### Which of the crystals of space group Pna2_1 has the band gap we are after?

We have 9 crystals of space group Pna2_1 and want one whose band gap is 1.909 eV, give or take 0.100 eV. The band gap is calculated with GPAW 26.7.0 at the PBE level, one crystal at a time. A separate method, PBEsol, was used to relax the crystal structures before these calculations were run.

The mean atomic mass is already known for all the candidates. It is listed below.

```
candidate  mean atomic mass (u)
MgSiAs2                   50.56
MgGeAs2                   61.69
NbPO4                     31.31
ZnSiN2                    30.37
MgSiP2                    28.58
MgSiSb2                   73.98
ZnGeN2                    41.51
ScGaN2                    35.67
MgGeN2                    31.24
```

Among crystals of space group Pna2_1, a higher mean atomic mass has mostly gone with a smaller band gap in earlier results, and this helps us decide what to try next.

1. First, MgSiSb2: the calculation gives 0.757 eV.
2. The result is below the target, so the next candidate should have a lower mean atomic mass. We choose MgSiAs2, with 50.56 u, and get 1.412 eV.
3. Using a linear estimate from the last two results, the target should lie at a mean atomic mass of about 32.79 u. The nearest candidate left is NbPO4, at 31.31 u, which gives 2.250 eV.
4. If we draw a straight line through the last two results, the target falls at a mean atomic mass of roughly 39.14 u. The closest remaining candidate is ZnGeN2 (41.51 u), which gives 1.915 eV.

That falls within the tolerance, so the search among the crystals is complete.